## Dependence of the density of CaO (rock salt) on biaxial strain in the (001) plane

At which biaxial strain in the (001) plane does the density of CaO (rock salt) come to 3.346 g/cm³, within 0.010 g/cm³? The question is addressed by calculations with WC, carried out in SIESTA. Calculations are available only at 0, +1, +2 and +3 %, so the question can be answered only for these settings.

The search begins at 0 %, where the result is 3.428 g/cm³. It is known that stretching a crystal usually lowers its density. With the current value too high, the search therefore continues at +2 %, where the result is 3.327 g/cm³.

Since the results at 0 % and +2 % bracket the target, +1 %, which lies between them, is tried next and yields 3.378 g/cm³. The target 3.346 g/cm³ falls between the results for +1 % and +2 %, which are adjacent settings. Both miss the tolerance. Closest: +2 %, at 3.327 g/cm³. A straight line between the two results crosses the target near +1.6 %.